To find the pressure at which ScInO3 (R3c) has a lattice parameter a of 5.408 Å (within 0.006 Å), calculations were run with PBEsol using VASP 6.6.1. Calculations exist at 0, 5, 10, 15 and 20 GPa. Settings in between were not run.

The first setting tried is 20 GPa, and the result is 5.294 Å. Because pressure usually shortens the lattice parameters, a value that is too low tells us which side to search next. The next setting is 10 GPa, with a result of 5.342 Å. From a straight line through the last two points, the target lies at about -3.8 GPa. The run at 0 GPa, which is closest to that, gives 5.410 Å. The result is within the tolerance, so the search stops here.